**ReMo (P3m1): matching a target Fermi velocity by adjusting the pressure**

Using VASP 6.6.1 with RPBE, we search for the pressure at which ReMo (P3m1) has a Fermi velocity of 3.785 ×10⁵ m/s, to within 0.007 ×10⁵ m/s. The crystal structures were relaxed beforehand with PBE. Runs can be done at 0, 4, 8 and 16 GPa, but not at any setting in between or beyond.

The search begins at 0 GPa, with a result of 3.721 ×10⁵ m/s.

The first run used the setting at one end of the range, and its value came out too low. That leaves only settings on one side, so the next run uses 8 GPa. It gives 3.781 ×10⁵ m/s. That meets the target of 3.785 ×10⁵ m/s. The search is complete after two runs.